For CuO2 (Fd-3m) we set out to find the biaxial strain in the (001) plane at which its strain normal to the plane reaches -2.990 %, within 0.300 %, by calculation with SevenNet-l3i5 in SevenNet. The set of settings we were able to run comprises -2, -1, +1 and +2 % and nothing else.

At -2 %, the first calculation returned 3.039 %. The value obtained so far was too high, and since a crystal that is stretched in a plane usually gets thinner across it, the search moved to +1 %, which gave -1.532 %. The last two runs, joined by a straight line, point to about +2.0 %. At +2 %, the nearest setting we could use, the calculation gave -3.037 %. The result matches the target of -2.990 % within the tolerance, and with three runs made the search was finished.